**Screening of crystals that contain oxygen for a chosen density**

Among 13 crystals that contain oxygen, one with a density of 8.094 g/cm³ to within 0.200 g/cm³ was sought. Candidates were calculated one at a time with PBEsol in the unnamed code. The mean atomic mass is already known for every candidate and is listed below.

<table>
<tr><th>candidate</th><th>mean atomic mass (u)</th></tr>
<tr><td>FeAl2O4 (spinel)</td><td>25</td></tr>
<tr><td>Ba2Sr2CaO5 (Cm)</td><td>57</td></tr>
<tr><td>Sr2TaGaO6 (I4/m)</td><td>52</td></tr>
<tr><td>HfNbPb2O6 (P4/mmm)</td><td>78</td></tr>
<tr><td>KV2O5 (Pmmn)</td><td>28</td></tr>
<tr><td>Zr2S3O (Pmc2_1)</td><td>49</td></tr>
<tr><td>Ba3Hf2SnO9 (P4/mmm)</td><td>69</td></tr>
<tr><td>Sr3Ru2O7 (I4/mmm)</td><td>48</td></tr>
<tr><td>Si3GeO8 (Cmmm)</td><td>24</td></tr>
<tr><td>MgSn2TeO6 (Fm-3m)</td><td>49</td></tr>
<tr><td>Ba2HfPbO6 (P4/mmm)</td><td>76</td></tr>
<tr><td>LuNbO4 (I4_1/a)</td><td>55</td></tr>
<tr><td>La3YO6 (Cm)</td><td>60</td></tr>
</table>

Since, for crystals that contain oxygen, a higher mean atomic mass has mostly been found together with a higher density, this trend served as a guide for the choice.

For FeAl2O4, the first candidate, the result is 4.306 g/cm³. Since the value is below the target, the next choice is La3YO6, whose mean atomic mass is higher at 60 u. The result is 6.530 g/cm³. Since the value falls short, a candidate with a higher mean atomic mass comes next. That is Ba2HfPbO6 (76 u), which gives 8.397 g/cm³. The linear estimate based on the last two results is a mean atomic mass of about 73 u. Of the candidates not yet calculated, Ba3Hf2SnO9 (69 u) lies nearest and yields 8.014 g/cm³. Because this result lies within the tolerance, this crystal is the one sought, identified after four runs.